## Selecting among crystals that contain aluminium by band gap

To find which of 14 crystals that contain aluminium reaches a band gap of 0.80 eV within 0.10 eV, the candidates are calculated one after another with GPAW 26.7.0 at the RPBE level. Structural relaxation preceded the calculations and was performed with PBE.

The mean atomic mass of every candidate is already known and is listed in the following table.

\begin{tabular}{lr}
\hline
candidate & mean atomic mass (u) \\
\hline
AlGa2Sb3 (P3m1) & 88.62 \\
YScAlInN4 (Cm) & 41.46 \\
LaYAl2O6 (R32) & 37.78 \\
GaAlAs2 (R3m) & 61.64 \\
AlGa2InSb4 (Pmm2) & 96.04 \\
AlGaInN3 (P3m1) & 42.26 \\
LaAl2BiO6 (P-3m1) & 49.78 \\
Nb4AlTe8 (F-43m) & 109.19 \\
LaAl2BiO6 (I-42m) & 49.78 \\
Al2AsN (P3m1) & 35.72 \\
AlGaCd3SnO8 (Cm) & 48.62 \\
Al4RhIr3 (Im-3m) & 98.44 \\
Mg2TaAlO6 (Fm-3m) & 35.25 \\
AlGaIn2Se6 (R3) & 80.02 \\
\hline
\end{tabular}

Earlier results for crystals that contain aluminium point to a common trend: where the mean atomic mass is higher, the band gap is mostly smaller. This relation guided the choice of candidates. The first calculation, for AlGa2Sb3, returns 0.17 eV. Because the last value is too low, GaAlAs2 is chosen next for its lower mean atomic mass of 61.64 u, yielding 0.78 eV. This crystal is therefore the one that was sought, and the search ended there.